# Which of the films that contain tin has the wanted electron affinity

Among 10 films that contain tin, one with an electron affinity of 4.2 eV is wanted. Results within 0.1 eV count as a match. The electron affinity comes from PBE calculations in Quantum ESPRESSO, done for one candidate after another. We begin with known values. The following table gives the mean nearest-neighbour distance of each candidate from earlier calculations.

| candidate | crystal structure | film | mean nearest-neighbour distance (Å) |
|---|---|---|---|
| Sn5Se3S2(11-20) | R-3m | 4.2 Å | 2.716 |
| ZnSnO3(0001) | R-3 | 19.1 Å | 2.025 |
| GeSnSe2(110) | Cmc2_1 | 4.2 Å | 2.634 |
| ZnSnN2(11-20) | R3m | 3.4 Å | 1.943 |
| CdSnP2(11-20) | R3m | 4.2 Å | 2.478 |
| SnGeSiC(11-20) | P3m1 | 3.7 Å | 2.003 |
| Cu2SnS3(010) | Cc | 5.8 Å | 2.300 |
| HfSnO4(100) | P-42_1m | 9.7 Å | 2.029 |
| Ge3SnPb2(100) | I-4m2 | 4.5 Å | 2.730 |
| SnPb2S3(010) | P2_1/m | 8.4 Å | 2.700 |

Among films that contain tin, a larger mean nearest-neighbour distance mostly goes with a smaller electron affinity. This is known from earlier results. It helps us choose the next candidate.

For the first run, I chose Cu2SnS3(010). Its calculated electron affinity is 4.8 eV. The value lies above the target. A crystal with a larger mean nearest-neighbour distance is therefore next. This is GeSnSe2(110), at 2.634 Å. The result is 4.2 eV. The result lies within the tolerance. This crystal is the answer, found after two runs.